### Finding the strain along [0001] under uniaxial stress at which GaInBP3 (P3m1) reaches the wanted volume per atom

At which strain along [0001] under uniaxial stress does the volume per atom of GaInBP3 (P3m1) come to 18.627 Å³, within 0.010 Å³? We answer this with AM05 calculations in Quantum ESPRESSO 7.5. Calculations can be run at -3, -2, -1 and 0 % and at no other settings.

The first result, at 0 %, is 18.895 Å³. The value so far is too high. Since stretching a crystal usually gives it more volume, the next run used −1 %, which gave 18.802 Å³. A straight line through the last two runs reaches the target at about −2.9 %. The nearest available setting, −3 %, gives 18.628 Å³. This is within tolerance of the target, so the search ends.